I want to know at which biaxial strain in the (110) plane the maximum zone-centre phonon frequency without LO shift of PbTe (rock salt) reaches 33 cm⁻¹, within 1 cm⁻¹. I answer this with PBE calculations in VASP 6.6.1. The available runs cover -1.5, -1, -0.5 and 0 % and nothing in between.

The run at 0 % comes out at 25 cm⁻¹.
My first run used a setting at one end of the available range, and the value came out too low. That left only the settings on one side. I ran −0.5 % next, and it gave 34 cm⁻¹.
This result meets the target within the tolerance, and two runs were enough.